# Target density in crystals that contain arsenic

Which of 9 crystals that contain arsenic has a density of 4.2 g/cm³ within 0.2 g/cm³? Candidates calculated in turn with PET-OMat-S using UPET. Listed below: candidates and mean atomic mass (known beforehand).

```
candidate            mean atomic mass (u)
Co2SbAs (Cm)                           79
Al5GaAs3P3 (Cm)                        44
LaZnAuAs2 (P3m1)                      110
Al2Ga3In3As8 (P3m1)                    75
Ba2Al4AsP3 (P2_1)                      55
Al2InAs3 (P3m1)                        66
BaCu4As2 (R-3m)                        77
FeCuSbAs (P3m1)                        79
TiAlIn4As5P (Cm)                       78
```

For crystals that contain arsenic, earlier results give a trend: where the mean atomic mass is higher, the density is mostly higher. The choice of candidates follows this. Run 1, BaCu4As2: density 7.1 g/cm³. Above target. The next candidate, Ba2Al4AsP3, has a lower mean atomic mass of 55 u and returns 3.6 g/cm³. From the last two results, linearly, target at mean atomic mass ≈ 59 u. Al2InAs3 comes closest with 66 u and gives 4.3 g/cm³. That meets the target of 4.2 g/cm³, so this crystal is the one looked for. Stopped after three runs.